Using VASP 6.6.1 at the PBEsol level, we search for the strain along [0001] under uniaxial stress that brings the minimum optical phonon frequency of MgZnO2 (R-3m) to 179 cm⁻¹ within 1 cm⁻¹. Within this study, simulations are restricted to -3, -2, -1 and 0 %.

Starting from 0 %, the result is 165 cm⁻¹. Starting from the outermost setting produced a result that was too low. This leaves one side of the range, and −1 % is tried next, giving 170 cm⁻¹. Next comes −3 %, the setting closest to the linear estimate of about −2.8 %. It gives 179 cm⁻¹. This value is within the tolerance, and the search stops here after three runs.